Which pressure gives Ga3AlAs4 (Amm2) the wanted volume per atom

This search looks for the pressure at which the volume per atom of Ga3AlAs4 (Amm2) comes to 21.6 Å³, within 0.1 Å³, using GFN1-xTB in tblite 0.8.0. The search is limited to the settings 0, 2, 4, 6 and 8 GPa.

The first run, at 0 GPa, gives 23.4 Å³. The current result is too high, and pressure lowers the volume per atom. The next run therefore uses 2 GPa and yields 22.7 Å³.

A linear estimate from the last two runs puts the target near 5.1 GPa. We run at 6 GPa, the closest available setting, and obtain 21.6 Å³. The result matches the target of 21.6 Å³ within the tolerance, and the search stops after three runs.